What pressure brings the mean nearest-neighbour distance of Cr (bcc) to 2.4259 Å? We accept anything within 0.0010 Å and find it with r2SCAN calculations in VASP. Keep in mind that runs are possible only at 0, 2, 4, 6 and 8 GPa, and at no other setting.

Starting at 0 GPa, we get 2.4418 Å.

The value so far is too high. We know that pressure usually brings the atoms closer together, so the next setting should be on the side this points to. That is 2 GPa, and it gives 2.4362 Å.

From the last two runs, a linear estimate says about 5.7 GPa. We go to 6 GPa, as close as we can get, and the result is 2.4253 Å.

That falls within the tolerance, so we are done.